Search over the biaxial strain in the (0001) plane for Zr2SN2 (P-3m1), target longitudinal speed of sound 6.708 km/s, tolerance 0.030 km/s. Method PBEsol, program Quantum ESPRESSO. The calculations can be done at -1.5, 0, +1.5 and +3 % and at no other settings.

Starting at -1.5 %, the result is 7.230 km/s. The starting setting was the end of the available range, and its value was too high. The search can move in one direction only. Next: +1.5 %, giving 6.885 km/s.

From a linear estimate through the last two points, the target lies at about +3.0 %. The nearest setting available is +3 %, which gives 6.687 km/s. That meets the target 6.708 km/s within tolerance. Search stopped after three runs.